The aim here is to find the pressure that gives NaZnCO3F (P-6m2) a band gap of 4.81 eV, within 0.02 eV. I ran the calculations with G0W0@PBE in VASP. Before these calculations, the crystal structures were relaxed with r2SCAN. Runs can be done at 0, 2, 4 and 6 GPa and at no other setting.

At 0 GPa, the first run gave 4.54 eV.

Starting from the extreme setting gave a result below the target, so there was only one direction left to go. I moved to 4 GPa, and the result was 4.81 eV.

Since this lies within the tolerance, no further runs were needed. The search took two runs in total.